Task: find the biaxial strain in the (100) plane at which VGaCu4Se8 (C2) has a volume per atom of 22.97 Å³ ± 0.01 Å³, using PBE in VASP. The available settings are -0.5, 0, +0.5 and +1 %, and no others.

We start at 0 % and obtain 23.06 Å³.

So far the result is too high, and stretching a crystal usually gives it more volume. The search therefore moves to −0.5 % and obtains 22.97 Å³.

The result is close enough to 22.97 Å³, and the search ends here.